### Determination of the strain along [11-20] under uniaxial stress at which W3MoSe5S3 (P3m1) attains a specified minimum direct gap

Calculations with PBE in CP2K 2026.2 are used to establish the strain along [11-20] under uniaxial stress that gives W3MoSe5S3 (P3m1) a minimum direct gap of 1.33 eV, to within 0.01 eV. The crystal structures were relaxed beforehand with PBE+D3(BJ). No settings other than -3, -2, -1 and 0 % are available for runs.

At 0 %, a value of 1.25 eV is obtained. At the outermost setting used in the first run, the value came out too low, which leaves only the settings on one side. Of these, -1 % is taken next and gives 1.29 eV. A linear estimate from the last two results places the target near -2.0 %. The closest setting available is -2 %, which yields 1.34 eV. The result agrees with the target, 1.33 eV, to within the tolerance. The search is therefore stopped.

The runs described above are listed below in the order in which they were carried out.

```
strain (%)  minimum direct gap (eV)
0                              1.25
-1                             1.29
-2                             1.34
```